We determine the biaxial strain in the (001) plane for which the volume per atom of Cu2HgSnSe4 (I-42m) comes to 24.626 Å³, within 0.020 Å³, by a sequence of calculations with PBEsol in SIESTA 5.4.2. At settings other than -1.2, 0, +1.2 and +2.4 %, no runs could be done.

The calculation at +1.2 % serves as a starting point and gives 24.521 Å³.

The current result is too low, and stretching a crystal usually gives it more volume. This fixes the side on which the next setting is chosen. At +2.4 % the calculation gives 24.620 Å³. The result therefore agrees with the target of 24.626 Å³ within the tolerance, and no further run is needed.